Among 8 films with (100) faces, I look for one with an ionisation energy of 5.188 eV, allowing 0.080 eV either way. Each candidate is calculated separately with TASK in VASP 6.6.1. The crystal structures used here had already been relaxed with HSE06.

Earlier calculations give the band gap of each candidate, listed in the table below.

\begin{tabular}{lrrr}
\hline
candidate & crystal structure & film & band gap (eV) \\
\hline
InAlN2(100) & Pna2\_1 & 8.6 Å & 2.1 \\
CdHgS2(100) & Pna2\_1 & 3.6 Å & 2.3 \\
Cd4HgTe4Se(100) & Imm2 & 9.1 Å & 2.1 \\
K2S3(100) & Cmc2\_1 & 14.3 Å & 2.4 \\
SrAlGaSe4(100) & P4/nbm & 15.3 Å & 3.1 \\
SrZnAsF(100) & P4/nmm & 8.1 Å & 2.1 \\
TaNO(100) & P2\_1/c & 14.7 Å & 2.5 \\
MgSn2Pb2Se5(100) & Imm2 & 8.3 Å & 1.9 \\
\hline
\end{tabular}

Earlier results for films with (100) faces show that those with a larger band gap mostly have a higher ionisation energy. I use this to guide my choice.

First I calculate SrAlGaSe4(100), which gives 6.492 eV.

That is too high, so I turn to a crystal with a smaller band gap: TaNO(100), whose band gap is 2.5 eV. It gives 6.879 eV.

Contrary to the rule of thumb, TaNO(100) takes the value further from the target. Evidently the band gap does not decide everything, and I continue. Since the value is too high, I choose a crystal with a smaller band gap, namely MgSn2Pb2Se5(100) at 1.9 eV. Its result is 4.448 eV.

The value falls short of the target, so I move to InAlN2(100), whose band gap of 2.1 eV is larger. The calculation gives 5.213 eV.

This candidate is the one I wanted, found after four runs.